**Picking a crystal from crystals of space group C2/m by its band gap**

In this example we had 15 crystals of space group C2/m and wanted to find one with a band gap of 0.6 eV, within 0.1 eV. We calculated the band gap with LDA in CP2K 2026.2, one candidate at a time. Before starting, we collected the known mean atomic mass of each candidate in a table.

```
candidate     mean atomic mass (u)
ZrGe3O8                         36
Y2C3N6                          27
Ge6Te2Se3S                      80
MgZnO2                          30
Sc2AlGaN4                       30
Ge3Sb2Te3Se3                    98
Ca2Mg4Te3S3                     55
AlGaInTe3                       99
InS                             73
CrMoB8                          23
Mo2SeS3                         61
NaBiO3                          56
MgCdCl4                         46
Cd3Te2Se                       112
Sb4N3F3                         59
```

Our choice was guided by earlier results for crystals of space group C2/m. In those, a higher mean atomic mass had mostly come with a smaller band gap.

1. We started with ZrGe3O8. Its band gap was 2.1 eV.
2. We were above the target. Following the rule of thumb, we tried InS, whose mean atomic mass of 73 u is higher. The result was 0.6 eV.

Its result fell within the tolerance of the target, and we ended the search after two runs.